A search among crystals with the Heusler structure for a prescribed minimum optical phonon frequency

This search examines 11 crystals with the Heusler structure for a minimum optical phonon frequency of 131.5 cm⁻¹, with a tolerance of 5.0 cm⁻¹. Each candidate is calculated individually with PET-OMAD-S, using UPET. Values of the mean nearest-neighbour distance from earlier calculations are listed below for all candidates.

| candidate | mean nearest-neighbour distance (Å) |
|---|---|
| MgZnCd2 | 2.910 |
| LiZrPt2 | 2.742 |
| ZrInAu2 | 2.907 |
| LiAl2Ir | 2.594 |
| LiZnPd2 | 2.576 |
| Ti2IrMo | 2.675 |
| Ti2NiMo | 2.633 |
| HfInAu2 | 2.897 |
| LiAl2Rh | 2.588 |
| YCu2Pb | 2.882 |
| TiInAu2 | 2.839 |

The choice of candidates is guided by earlier results for crystals with the Heusler structure, in which a larger mean nearest-neighbour distance mostly accompanies a lower minimum optical phonon frequency.

The first candidate is HfInAu2, with a calculated minimum optical phonon frequency of 85.5 cm⁻¹. Since the result is too low, the search moves to a smaller mean nearest-neighbour distance. The candidate LiZrPt2, whose mean nearest-neighbour distance is 2.742 Å, gives 93.9 cm⁻¹. The value is below the target. A smaller mean nearest-neighbour distance is therefore sought, and Ti2NiMo (2.633 Å) is calculated next, giving 204.7 cm⁻¹. According to a linear estimate based on the last two results, the target corresponds to a mean nearest-neighbour distance of about 2.705 Å. Ti2IrMo, at 2.675 Å, is the closest candidate remaining and gives 181.9 cm⁻¹. On the basis of the results so far and the rule that guided the search, the wanted crystal should have a mean nearest-neighbour distance between 2.675 Å and 2.742 Å. None of the remaining untried candidates lies in that range, so the search ends here without a match. The closest result was that of LiZrPt2, with 93.9 cm⁻¹.